The task is to find, among 11 crystals that contain selenium, one with a maximum zone-centre phonon frequency without LO shift of 245.6 cm⁻¹ within 7.0 cm⁻¹. Candidates are calculated one after another using PBE+D3 in SIESTA. For every candidate, the mean atomic mass is already known and is given in the following table.

| candidate | structure | mean atomic mass (u) |
|---|---|---|
| Bi2Sb2Te3Se3 | C2/m | 128.12 |
| Zn7Se2S5 | I-4m2 | 55.42 |
| InSe | P6_3/mmc | 96.90 |
| Sb2TeSe2 | R-3m | 105.81 |
| InSe | C2/m | 96.90 |
| MgZn3Se2S2 | P3m1 | 55.31 |
| In4TeSeS2 | P3m1 | 91.25 |
| Hg4Te3Se | P-43m | 158.02 |
| HgSe | zinc blende | 139.78 |
| InSe | R3m | 96.90 |
| Zn3Te2Se | Cmc2_1 | 88.39 |

Among crystals that contain selenium, a higher mean atomic mass has mostly gone with a lower maximum zone-centre phonon frequency without LO shift in earlier results. This helps us decide which candidate to try. The first candidate is InSe (C2/m), whose maximum zone-centre phonon frequency without LO shift comes out at 212.5 cm⁻¹. The result is below the target, so we move to a crystal with a lower mean atomic mass. We choose Zn3Te2Se (88.39 u), which gives 225.2 cm⁻¹. To bring the value up, we pick a crystal with a lower mean atomic mass: Zn7Se2S5, at 55.42 u. This gives 336.1 cm⁻¹. After three runs, the search stops without a match. Judging by the results so far and the rule that guided the search, the crystal we want should have a mean atomic mass between 55.42 u and 88.39 u, but none of the untried candidates falls in that range. The closest result was that of Zn3Te2Se, at 225.2 cm⁻¹.